## A search over crystals of space group R-3 for a given density

Among 9 crystals of space group R-3, I looked for one with a density of 6.79 g/cm³ to within 0.10 g/cm³. The calculations were done with WC in GPAW, one candidate at a time. The table below gives the known mean atomic mass of each candidate.

```
candidate	mean atomic mass (u)
PdSnBr6	88
HfZnO3	58
Li8PbO6	24
Si	28
PdSnF6	42
LiBiBr6	87
ZnSnO3	46
Li8HfO6	22
LiNbO3	30
```

Earlier results for crystals of space group R-3 show that those with a higher mean atomic mass mostly have a higher density, so I used that to guide the choice.

1. First came HfZnO3. Its density came out at 8.45 g/cm³.
2. Since the result is above the target, I moved to a lower mean atomic mass and took Si (28 u), which gave 2.61 g/cm³.
3. A linear estimate from the last two results points to a mean atomic mass of about 49 u. I took ZnSnO3, the nearest of those left with 46 u, and got 6.78 g/cm³.

That matches the target of 6.79 g/cm³ within the tolerance, so this is the crystal I was looking for. It took three runs to find it.